The question is which of 11 crystals that contain lead has a formation energy of −1.204 eV/atom, within 0.100 eV/atom. I calculated the formation energy one candidate at a time with r2SCAN in the unnamed plane-wave code. Here is the mean nearest-neighbour distance for each candidate, taken from earlier calculations:

| candidate | structure | mean nearest-neighbour distance (Å) |
|---|---|---|
| Sr2NbPbO6 | P4mm | 2.15 |
| K2ZnPbAs2 | P-6m2 | 2.99 |
| MgSnPbBr6 | P312 | 2.78 |
| SrSn2PbO6 | Pmm2 | 2.15 |
| Pb6Te3SeS2 | Pmmm | 3.09 |
| SrHf2PbO6 | Amm2 | 2.13 |
| Li2Ta2PbO7 | I4/mmm | 2.04 |
| CdSiPb | P6_3/mmc | 2.96 |
| HfTi2Pb3O9 | Cmmm | 2.09 |
| Rb2PbO3 | Cmcm | 2.33 |
| SrHf2PbO6 | P4/mmm | 2.23 |

Earlier results for crystals that contain lead suggest that the formation energy is mostly higher when the mean nearest-neighbour distance is larger. That guided my choice.

I began with SrHf2PbO6 (Amm2). Its formation energy comes out at −3.186 eV/atom. The value is too low, so MgSnPbBr6 is tried next for its larger mean nearest-neighbour distance of 2.78 Å. It gives −1.251 eV/atom. So this is the crystal I was looking for.